Calculations with PBEsol, performed in GPAW, are used to determine the biaxial strain in the (001) plane at which ZnSe (zinc blende) attains a strain normal to the plane of -2.4 %, within 0.2 %. Calculations can be carried out only at the following settings: -2, -1, +1 and +2 %.

The initial run is made at -1 % and gives 1.2 %. At this stage the result was too high. It is known that a crystal that is stretched in a plane usually gets thinner across it. Accordingly, the search moved to +2 %, where the calculated value was -2.4 %. This satisfies the tolerance. In total the search comprised two runs.